**Volume per atom of Si4Ge5Sn (Cm) as a function of strain along [001] under uniaxial stress**

This section searches for the strain along [001] under uniaxial stress that gives Si4Ge5Sn (Cm) a volume per atom of 24.189 Å³, with a tolerance of 0.010 Å³. All runs use GFN1-xTB, as implemented in tblite. The available settings are limited to 0, +0.8, +1.6 and +2.4 %.

We start at 0 %, which gives 23.901 Å³. So far the value is too low. The next setting, +0.8 %, is chosen on the side indicated by the fact that stretching a crystal usually gives it more volume, and it gives 23.997 Å³. The last two runs, joined by a straight line, point to about +2.40 %. At +2.4 %, the nearest available setting, the result is 24.192 Å³. With this result inside the tolerance, the search is complete after three runs.

The complete sequence of runs described above is given in the following table.

| strain (%) | volume per atom (Å³) |
|---|---|
| 0 | 23.901 |
| 0.8 | 23.997 |
| 2.4 | 24.192 |